I look for the biaxial strain in the (010) plane at which the density of Li2PNO2 (Cmc2_1) comes to 2.632 g/cm³, within 0.006 g/cm³, using revPBE+D3(BJ) in SIESTA. I can give results for 0, +1, +2 and +3 % only, since these are the settings at which runs are possible.

The run at 0 % comes first and gives 2.672 g/cm³. The last result was too high. Since stretching a crystal usually lowers its density, the target lies toward +1 %, and that run gave 2.635 g/cm³. This is within the tolerance, so I stopped after two runs.